## Finding a crystal with a set minimum direct gap among crystals that contain fluorine

Which of 12 crystals that contain fluorine has a minimum direct gap of 10.882 eV, within 0.200 eV? The search answers this by calculating one candidate at a time with G0W0@PBE in ABINIT. Atomic positions and cells were relaxed beforehand with PBE. The table below lists the known mean atomic mass of each candidate.

```
candidate                  mean atomic mass (u)
CaF2 (fluorite)                              26
SbF3 (Fm-3m)                                 45
YF3 (Fm-3m)                                  36
MgF2 (fluorite)                              21
CsHgF3 (cubic perovskite)                    78
CsPbF3 (cubic perovskite)                    79
RbF (rock salt)                              52
ScF3 (ReO3 type)                             25
CaF2 (Pmc2_1)                                26
CdF2 (fluorite)                              50
BaSrF4 (P4/mmm)                              50
RbZnF3 (cubic perovskite)                    42
```

For crystals that contain fluorine, earlier results link mean atomic mass and minimum direct gap. A higher value of one mostly comes with a lower value of the other. The choice of candidates follows this. The search starts with YF3. The result is 9.325 eV. Too low a value calls for a lower mean atomic mass. The next candidate is ScF3, at 25 u. The result is 11.446 eV. The result is too high. So the search turns to a higher mean atomic mass. The choice is CaF2 (fluorite), at 26 u. Its result is 10.712 eV. This is within the tolerance. This crystal is the one sought.